The share of Te replaced by Se at which the density of Ti2Te2C (I4/mmm) reaches 5.2 g/cm³, within 0.1 g/cm³, was determined from optB88-vdW calculations performed with CP2K 2026.2. The search is limited to the values 0, 25, 50, 75 and 100 %, at which calculations can be performed.

A first run at 50 % gave 4.8 g/cm³.

The first result is below the target, so a second point at 75 % was calculated to find the direction of change. A value of 4.6 g/cm³ was obtained.

The last step went in the wrong direction, so 25 %, on the other side, was tried next. It gave 5.0 g/cm³.

The last step went in the right direction but not far enough, so 0 % was tried next. It gave 5.2 g/cm³.

The target of 5.2 g/cm³ is thus met within the tolerance, and the search was concluded after four runs.

All runs described above are listed in the following table in the order in which they were performed.

```
share replaced (%)	density (g/cm³)
50	4.8
75	4.6
25	5.0
0	5.2
```